Our question: which of 11 crystals of space group Imm2 has a Young's modulus of 43.89 GPa, within 10.00 GPa? We calculate the Young's modulus for one candidate at a time, with PET-OMat-S in UPET 0.3.1. Each candidate's mean nearest-neighbour distance is known from earlier calculations. The table lists them.

```
candidate   mean nearest-neighbour distance (Å)
Ga5P4N                                   2.2259
VZnNi                                    2.5522
LaSmCu2Rh2                               2.7198
TaNbBi2                                  2.8849
LaZnCu                                   2.7870
HfNb2CN2                                 2.2181
CuGe2Te2Se                               2.5479
Si3Ge10Sn3                               2.4746
CoNi2Pt2                                 2.4798
Ga2InSb3                                 2.7189
Ta2Nb2MoC5                               2.2073
```

Here a rule from crystals of space group Imm2 helps. As the mean nearest-neighbour distance goes up, the Young's modulus mostly goes down in these crystals. We choose accordingly.

1. First up: VZnNi. We get a Young's modulus of 137.98 GPa.
2. Above the target, so the next candidate should have a larger mean nearest-neighbour distance. Ga2InSb3, at 2.7189 Å, gives 59.31 GPa.
3. A linear estimate gives a mean nearest-neighbour distance of about 2.7516 Å. We choose LaSmCu2Rh2, whose mean nearest-neighbour distance of 2.7198 Å is the closest remaining. The calculation gives 87.76 GPa.
4. With LaSmCu2Rh2, we got further from the target, not closer. The rule of thumb failed here. Other factors matter besides the mean nearest-neighbour distance. The search continues. Since the value exceeds the target, the next candidate should have a larger mean nearest-neighbour distance. This is LaZnCu, at 2.7870 Å, which yields 42.61 GPa.

We have found the crystal we were looking for. The search is over.